The band gap of TiWO5 (Pmn2_1) should come to 1.21 eV, within 0.04 eV. I search over the biaxial strain in the (001) plane, with PBE in VASP 6.6.1. I have no settings other than -2.4, -1.2, 0, +1.2 and +2.4 % to work with.

I begin with 0 % and get 1.00 eV.

Too low. One run does not show which way to go, so I try +1.2 %. It gives 1.20 eV. This is close enough to 1.21 eV. The search ends after two runs.